Which of 15 crystals of the Cu3Au type has a mean nearest-neighbour distance of 2.6826 Å (tolerance 0.0300 Å)? Candidates are evaluated sequentially with TPSS in VASP 6.6.1.

Prior values of mean atomic mass for every candidate are given in the table below.

```
candidate,mean atomic mass (u)
Ag3Pb,132.70
FeNi3,57.98
ZnPt3,162.66
AgIr3,171.13
LaSn3,123.76
VRu3,88.54
NiW3,152.55
LaBi3,191.46
AgPt3,173.28
FePd3,93.78
VRh3,89.92
Ti3Zn,52.25
ZnAg3,97.25
VAu3,160.46
TiCu3,59.63
```

For crystals of the Cu3Au type, a larger mean nearest-neighbour distance is mostly found together with a higher mean atomic mass, according to earlier results. Candidates are chosen accordingly.

1. Starting with AgPt3, the mean nearest-neighbour distance is 2.8056 Å.
2. The next candidate, NiW3, has a lower mean atomic mass of 152.55 u, chosen because the last result was too high. Its result is 2.7478 Å.
3. From a linear fit to the last two results, the target corresponds to a mean atomic mass near 129.17 u. Ag3Pb, at 132.70 u, is calculated next: 3.0315 Å.
4. For Ag3Pb, the deviation from the target increased against expectation. Mean atomic mass alone does not determine the outcome. Since the result is too high, the next candidate has a lower mean atomic mass. VRu3, with 88.54 u, gives 2.6710 Å.

As this result lies within tolerance of the target value, this crystal is the one sought.